## Screening crystals that contain barium for a given mean nearest-neighbour distance

The aim is to find, among 11 crystals that contain barium, one whose mean nearest-neighbour distance equals 2.63 Å within 0.06 Å. Candidates are calculated one at a time with optB88-vdW, using CP2K.

Below, each candidate is listed with its known mean atomic mass.

```
candidate          structure  mean atomic mass (u)
Ba3SrBi2                Immm                 152.9
Ba2TiSnO6              Fm-3m                  53.7
Ba2ZrHfO6              Fm-3m                  64.0
Ba3SrBiSb               Pmmm                 138.4
BaZrO3      cubic perovskite                  55.3
Ba2SnO4               I4/mmm                  65.3
BaPCl                   I4mm                  67.9
BaO2                  I4/mmm                  56.4
Ba3SnS4                Pm-3m                  82.4
BaCaZrHfO6             F-43m                  54.3
KBa3                   Fm-3m                 112.8
```

Earlier results for crystals that contain barium show that those with a higher mean atomic mass mostly have a larger mean nearest-neighbour distance. This guides the choice of candidates. The calculation begins with Ba2TiSnO6 and yields 2.19 Å. The value is too low. We therefore turn to BaPCl, whose mean atomic mass is higher at 67.9 u, and obtain 2.62 Å. This crystal is therefore the one sought, found after two runs.